## Finding among crystals that contain zinc a crystal with a target band gap

Using GLLB-SC in GPAW 26.7.0, we calculated the band gap of one candidate at a time, looking among 15 crystals that contain zinc for a value of 1.4 eV within 0.2 eV. Before these calculations, the crystal structures had been relaxed with PBE.

The known mean atomic mass of each candidate is given below.

```
candidate     structure  mean atomic mass (u)
ZnAl2S4          spinel                 35.37
MgZn3O4           I-42m                 35.56
MgZnCd2Te3Se       Pmm2                 97.03
ZnSn5Se6             R3                 94.40
Zn2CdSeS2         I-4m2                 64.38
Sr2ZnS3            Pnma                 56.13
ZnSe2              Pa-3                 74.44
ZnPtSe2            C2/m                104.60
Zn4TeSe2S            Pm                 72.39
CdZnS2           Pmn2_1                 60.48
ZnAs               Pbca                 70.15
TiZnO3              R-3                 32.25
MgZn7O8              Pm                 38.12
Zn2SeS            F-43m                 60.45
Mg3ZnO4            Cmmm                 25.29
```

Earlier data on crystals that contain zinc showed a higher mean atomic mass mostly paired with a smaller band gap. The next candidate was chosen with this in mind. For the first candidate, CdZnS2, the calculation gave 2.7 eV. Being too high, the result led to the choice of ZnSe2, a crystal with a higher mean atomic mass of 74.44 u, which yielded 1.4 eV. This crystal met the target within the tolerance, and the search ended after two runs.